Setting the lattice parameter b of PtSi (Pnma) by varying the share of Pt replaced by Zn

Using MACE-MPA-0 in MACE 0.3.16, we search for the share of Pt replaced by Zn at which the lattice parameter b of PtSi (Pnma) equals 3.5970 Å, give or take 0.0010 Å. Calculations are available only at 0, 6.25, 12.5 and 25 %, so the answer has to be one of these settings.

We begin at 12.5 % and obtain 3.5836 Å. We are below the target, but one result is not enough to fix the direction. A run at 25 % gives 3.5714 Å. This went the wrong way, and the next run is therefore at 6.25 %, on the opposite side, giving 3.5891 Å. We are closer but not there yet. Going further, to 0 %, yields 3.5966 Å. The result is therefore acceptable and no further runs are needed.